The target is a volume per atom of 10.622 Å³ for AlGaInN3 (P3m1), with a tolerance of 0.020 Å³. The setting varied is the biaxial strain in the (11-20) plane. Each run uses PBE in VASP 6.6.1. Calculations are available only at -1.5, -0.75, 0, +0.75 and +1.5 %.

At 0 %, the first run gives 10.392 Å³. A result that is too low calls for a change of setting. The change is chosen because stretching a crystal usually gives it more volume. +0.75 % is taken next. It yields 10.508 Å³.

A linear estimate from the last two runs puts the target near +1.49 %. The closest setting that can be used is +1.5 %. The run there gives 10.626 Å³. The result matches the target of 10.622 Å³ within the tolerance. No further run is needed.